Search among crystals of space group Cm for a target effective hole mass

Of 12 crystals of space group Cm, one was sought with an effective hole mass of 0.92 mₑ, within 0.05 mₑ. The effective hole mass was calculated candidate by candidate, using PBEsol in VASP 6.6.1. Structures used here came from an earlier relaxation with PBE. For each candidate the minimum direct gap had been calculated before. The table gives these values.

```
candidate   minimum direct gap (eV)
Si2SnC3                       1.244
ZrTi5N4O6                     1.638
Al4SbAsP2                     0.838
AlGa4InN6                     1.487
Sc3AlGa2N6                    2.373
Tl3AsSe2S                     0.868
NaZr2HO5                      3.201
ZnCdSn2O4                     1.160
Zn2GaIn3O8                    0.711
Si11Ge                        0.931
Al2Ga3InN6                    1.613
YAlGa4N6                      2.059
```

The next candidate was chosen using earlier results for crystals of space group Cm, in which a larger minimum direct gap mostly came with a larger effective hole mass. Run 1 was on NaZr2HO5. The effective hole mass came to 1.65 mₑ. The last result was above the target. Next was YAlGa4N6, chosen for its smaller minimum direct gap of 2.059 eV, and it gave 1.49 mₑ. Result too high. Moved to a smaller minimum direct gap with ZnCdSn2O4 (1.160 eV): 0.94 mₑ. Its result lay within the tolerance, so this was the crystal looked for. The search ended after three runs.